Screening crystals that contain sulfur for a target band gap

Which of 12 crystals that contain sulfur has a band gap of 0.54 eV, within 0.10 eV? The band gap is calculated for one candidate at a time, with WC in GPAW. All structures come from an earlier relaxation with PBEsol. All candidates have a known mean atomic mass. The table gives these values.

```json
[
  {"candidate": "BaSrC4S4N4 (C2)", "mean atomic mass (u)": 32.7},
  {"candidate": "ZnHgTeS (P3m1)", "mean atomic mass (u)": 106.4},
  {"candidate": "Hg2SeS (P3m1)", "mean atomic mass (u)": 128.1},
  {"candidate": "SiPbS3 (R3c)", "mean atomic mass (u)": 66.3},
  {"candidate": "Ti2FeS4 (spinel)", "mean atomic mass (u)": 40.0},
  {"candidate": "MgCdHgS3 (P3m1)", "mean atomic mass (u)": 72.2},
  {"candidate": "TiSeS (I2_12_12_1)", "mean atomic mass (u)": 53.0},
  {"candidate": "MgS (rock salt)", "mean atomic mass (u)": 28.2},
  {"candidate": "Be2HgS3 (P3m1)", "mean atomic mass (u)": 52.5},
  {"candidate": "FeS2 (Pnnm)", "mean atomic mass (u)": 40.0},
  {"candidate": "SnS (Pnma)", "mean atomic mass (u)": 75.4},
  {"candidate": "TaVS5 (P2/m)", "mean atomic mass (u)": 56.0}
]
```

Among crystals that contain sulfur, a higher mean atomic mass mostly goes with a smaller band gap. This follows from earlier results and guides the search.

The first candidate is TiSeS. Its band gap comes out at 0.92 eV. The value exceeds the target. SiPbS3, whose mean atomic mass is higher at 66.3 u, is calculated next. It gives 1.42 eV. This goes against the rule of thumb. SiPbS3 moved the result away from the target, so other factors besides the mean atomic mass matter. The search continues. Since the value is too high, we move to a higher mean atomic mass. The candidate is SnS (75.4 u), which gives 0.59 eV. This is the crystal we were looking for. No more candidates are needed.